The question here is what pressure brings the change in volume per atom of Al2CoRu (Heusler) to -2.29 %, within 0.30 %. Runs with PBEsol in VASP are used to find it. The data set contains runs for 5, 10, 15 and 20 GPa, and for no other settings.

Starting at 10 GPa, the calculation gives -4.33 %. The result lies below the target. To learn which way to go, a second run is made at 20 GPa, giving -7.85 %. The last two runs define a straight line that meets the target at about 4.2 GPa. The nearest setting available is 5 GPa, where the calculation gives -2.29 %. This meets the target of -2.29 % within the tolerance. The search took three runs in total.